# Searching among crystals that contain nitrogen for a target effective hole mass

Which of these 9 crystals that contain nitrogen has an effective hole mass of 0.945 mₑ, within 0.030 mₑ? To answer that, the candidates were calculated one at a time with r2SCAN in VASP 6.6.1. Previous calculations provide the band gap of all candidates, as follows:

| candidate | structure | band gap (eV) |
|---|---|---|
| AlB3P2N2 | Imm2 | 1.2 |
| Sc3Ga3In2N8 | Pm | 1.7 |
| CaMg2N2 | P-3m1 | 2.8 |
| ScB3N4 | P-43m | 3.3 |
| Sc3Al2InN6 | Amm2 | 1.8 |
| Hf3Ge3N8 | C2 | 2.2 |
| Mg3CdSi2Ge2N8 | P1 | 2.9 |
| Sc2AlInN4 | Cmmm | 1.3 |
| Al4In2P5N | Cm | 0.3 |

Earlier results for crystals that contain nitrogen show that those with a larger band gap mostly have a larger effective hole mass. That gives a sensible way to choose which candidate to try. I started with Mg3CdSi2Ge2N8, which gives 1.172 mₑ. This is more than the target, which points toward a smaller band gap. Hf3Ge3N8, with 2.2 eV, gives 0.968 mₑ. This is close enough to the target of 0.945 mₑ, so the search ends here, after two runs.